The goal is an in-plane stress of -3.59 GPa, within 0.30 GPa, for Ni2Pt2Si3Ge (Pm). The setting to adjust is the biaxial strain in the (010) plane, and each run uses PET-OMat-S in UPET. Keep in mind that calculations are possible at -2, -1, +1 and +2 % only.

A first calculation at +2 % yields 2.57 GPa. So far the result is too high, and it is known that more stretching needs more tensile stress. The search therefore continues with +1 % and obtains 1.46 GPa. Continuing in the same direction, a run at -1 % yields -1.75 GPa. A straight line through the last two runs reaches the target at about -2.1 %. The nearest available setting is -2 %, which gives -3.60 GPa. With this, the result is within the tolerance and we stop after four runs.